### Finding the pressure that gives KTaSO2 (P4/mmm) a chosen band gap

The question is which pressure brings the band gap of KTaSO2 (P4/mmm) to 0.668 eV, within 0.008 eV. Calculations with LDA in GPAW 26.7.0 answer it. Structure relaxation used a different method: PBE. The set of possible settings is limited to 0, 5, 10, 15 and 20 GPa.

Starting at 5 GPa yields 0.636 eV.

The value is too low, and one run gives no direction. So the next run is at 0 GPa. It gives 0.673 eV. The value falls inside the tolerance. The search took two runs in all.